The lattice parameter c of CoPdPtSi3 (P4mm) was to be brought to 8.9408 Å, within 0.0090 Å, by choice of the pressure. The runs used PBEsol in VASP. No runs were possible between or beyond the listed settings, which were 0, 5, 10, 15 and 20 GPa.

A first run at 0 GPa gave 9.1139 Å.

The next setting, 5 GPa, was chosen on the side indicated by the fact that pressure usually shortens the lattice parameters, as the value so far was too high. It gave 9.0668 Å.

The last two runs, joined by a straight line, met the target near 18.4 GPa. The next run used 20 GPa, as near as was available, and gave 8.9418 Å.

That met the target of 8.9408 Å within the tolerance, so the search stopped.